## Search over strain along [0001] under uniaxial stress for the target transverse strain of TaAgO3 (R-3c)

For TaAgO3 (R-3c), the strain along [0001] under uniaxial stress is varied until the transverse strain equals -0.27 % within 0.05 %. Each run is an LDA calculation in SIESTA 5.4.2. The set of permitted settings is -1.5, -0.75, +0.75 and +1.5 %. Runs outside this set are not possible.

The first run, at -0.75 %, gives 0.27 %. Status: too high. Because a crystal that is stretched in one direction usually shrinks across it, the search moves to +0.75 %, which yields -0.26 %. The target of -0.27 % is met within tolerance, and the search stops here.